Calculations with PBEsol, performed in Quantum ESPRESSO 7.5, are used to determine the shear strain between [11-20] and [1-100] at which SnS2 (CdI2 type) attains a band gap of 1.01 eV, within 0.01 eV. These calculations used structures relaxed in advance with PBE+D3(BJ). No settings other than 0, +1.5, +3 and +4.5 % are accessible to calculation.

The initial run is made at 0 % and gives 1.11 eV. At the limit of the range the value obtained was higher than required. The search therefore moves inward to +3 %, for which the calculation gives 0.98 eV. The target lies between the results at 0 % and +3 %, so the next run is made at +1.5 %, between them. It gives 1.05 eV. No setting was found. The results for +1.5 % and +3 % enclose the target of 1.01 eV without either lying within the tolerance. A straight line between them meets the target at about +2.4 %. Of the two, +3 % gives the nearer value, 0.98 eV.

A complete list of the runs, in the order in which they were made, is given in the table below.

| strain (%) | band gap (eV) |
|---|---|
| 0 | 1.11 |
| 3 | 0.98 |
| 1.5 | 1.05 |